For GaAlSb2 (P-4m2), the share of Ga replaced by In is sought at which its lattice parameter a comes to 6.2708 Å, within 0.0100 Å, by means of PBE calculations performed with VASP 6.6.1. Calculations are available only at 0, 33.3, 66.7 and 100 %, so the answer can be given only in terms of these settings.

The first setting tried is 33.3 %, which gives 6.2967 Å. Since the result is too high and the direction of change is not yet known, a second run is carried out at 100 %, which yields 6.4225 Å. Since the step went in the wrong direction, a run on the opposite side, at 0 %, follows. It gives 6.2271 Å. The search ends without a setting that meets the tolerance. The target of 6.2708 Å lies between the results at the neighbouring settings 0 % and 33.3 %, yet neither comes close enough, the nearer being 33.3 % with 6.2967 Å. A straight line between the two results would reach the target at about 21 %.